### Screening crystals that contain palladium by elastic constant C33

The target is an elastic constant C33 of 89.2 GPa, with a tolerance of 6.0 GPa. We compute candidates from 9 crystals that contain palladium one after the other, using PET-OMat-S in UPET. For each candidate, the volume per atom is known from earlier calculations. The table lists these values.

| candidate | structure | volume per atom (Å³) |
|---|---|---|
| YAl3NiPd | P6_3/mmc | 16.871 |
| AgAu3Pd | P3m1 | 19.711 |
| Al4PdIr | P4/mmm | 17.522 |
| Ni2PdPt | R3m | 13.367 |
| Co6Pd | P-3m1 | 11.598 |
| In2AuPd2 | P3m1 | 20.037 |
| LaPdSb2 | P4/nmm | 25.997 |
| FePdB2 | I-4m2 | 9.281 |
| AgPdPt4Sn2 | R3m | 17.164 |

Among crystals that contain palladium, a larger volume per atom has mostly gone together with a lower elastic constant C33 in earlier results, and the search makes use of this.

The first candidate is Co6Pd, and its elastic constant C33 comes out as 319.4 GPa.

The result lies above the target. We move to a larger volume per atom and choose LaPdSb2 (25.997 Å³), which yields 89.6 GPa.

The result lies within the tolerance. We take this crystal as the answer and end the search.